## Selecting among crystals that contain silicon by their band gap

The question here is which of 16 crystals that contain silicon has a band gap of 1.72 eV to within 0.30 eV. We calculate the band gap candidate by candidate with G0W0@PBE, using VASP. All structures were taken from an earlier relaxation with PBE.

The mean atomic mass of each candidate is already available, as the following table shows.

```
candidate      structure  mean atomic mass (u)
TiSi2O6               C2                 22.23
ZrSi3O8             C222                 25.29
SiO2              P3_221                 20.03
Cs2SiF6            Fm-3m                 45.32
TiSiO4            I4_1md                 23.32
SiGePb2C4           P3m1                 70.39
SiGeO4           P-42_1m                 27.45
ZrPtSi      half-Heusler                104.80
GeSiC2              P3m1                 31.18
OsSi               P2_13                109.16
SiPbC2             I-42d                 64.83
TiSiO4              Cmmm                 23.32
SiO2              P3_121                 20.03
Zr2TiSiO8          I-4m2                 32.20
HfSiO4              R-3m                 45.10
ZrHfSiGeO8           I-4                 41.54
```

In earlier results for crystals that contain silicon, candidates with a higher mean atomic mass mostly had a smaller band gap, so we let the mean atomic mass steer the search.

The first candidate is SiO2 (P3_221), with a band gap of 8.70 eV. Since the value is too high, the next candidate should have a higher mean atomic mass. We chose SiGePb2C4, with 70.39 u, and found 0.79 eV. Following a straight line through the previous two results, the target lies at a mean atomic mass of about 64.47 u. We therefore take SiPbC2, whose mean atomic mass of 64.83 u is closest among the rest, and obtain 1.65 eV. The result falls within the tolerance, so this is the crystal the search was after.